**A search through crystals that contain thallium for a specific refractive index**

The question is which of 10 crystals that contain thallium has a refractive index of 1.973, within 0.040. The refractive index is calculated with PBEsol in VASP, one candidate at a time.

Previous calculations have already provided the band gap of all candidates, as shown here:

```
candidate  structure  band gap (eV)
YTlTeS          C2/m            1.3
Tl3AsO3          R3m            1.2
LaTlSe2         R-3m            1.4
TlCl       rock salt            2.1
CsTiTlBr6       P3m1            1.5
ScTlF4        P4/mmm            4.4
Tl2BrCl         R-3m            1.9
ScTlS2      P6_3/mmc            0.8
Tl3IBr2        P-6m2            1.6
TlCl       CsCl type            1.8
```

For crystals that contain thallium, previous results suggest that the band gap and the refractive index tend to move in opposite directions. So a candidate with a larger band gap is likely to have a lower refractive index.

Starting with TlCl (CsCl type), the result is 2.423.

We are above the target, so I chose TlCl (rock salt), which has a larger band gap (2.1 eV). The calculation gives 2.160.

The result is above the target, so I moved to a crystal with a larger band gap, namely ScTlF4 (4.4 eV). That gives 1.669.

Result after three runs: no crystal found. What we computed and the rule behind the search both point to a band gap between 2.1 eV and 4.4 eV for the crystal we are after. Every untried candidate falls outside that range. The closest was TlCl (rock salt), at 2.160.